For CsBr (CsCl type), the question is which pressure brings the volume per atom to 34.35 Å³, within 0.20 Å³. Runs with SCAN in GPAW settle it. Calculations are available only at the following settings: 0, 1, 2, 3 and 4 GPa.

Starting at 0 GPa, we find 39.82 Å³. It helps here to recall that pressure lowers the volume per atom. The value obtained so far is too high, so the next run uses 1 GPa, on the side this indicates, and yields 37.80 Å³. The last two runs, joined by a straight line, point to roughly 2.7 GPa. At 3 GPa, the nearest available setting, the result is 35.01 Å³. The last step went the right way but not far enough, so the next run is made further on, at 4 GPa. It gives 33.98 Å³. The available settings do not allow the target of 34.35 Å³ to be met within the tolerance. The two neighbouring settings 3 GPa and 4 GPa bracket it, and 4 GPa comes nearer, with 33.98 Å³. A straight line between their results meets the target at about 3.6 GPa.